Adjusting pressure to reach a chosen lattice parameter c in Ti2TaCu3 (P3m1)

Target: a lattice parameter c of 13.0566 Å for Ti2TaCu3 (P3m1), within 0.0100 Å. To get there, the pressure is changed and each run is calculated in VASP with PBEsol. We can set up runs at 0, 5, 10 and 15 GPa and at no other setting.

Starting at 0 GPa, the calculation gives 13.3039 Å.

Current value too high. As pressure usually shortens the lattice parameters, 5 GPa is the setting to try now. It gives 13.2135 Å.

Straight-line estimate: 13.7 GPa. The run at 15 GPa, nearest to it, yields 13.0587 Å.

That is within the tolerance of the target, so the search stops here.

Each run from the steps above appears here in sequence.

| pressure (GPa) | c (Å) |
|---|---|
| 0 | 13.3039 |
| 5 | 13.2135 |
| 15 | 13.0587 |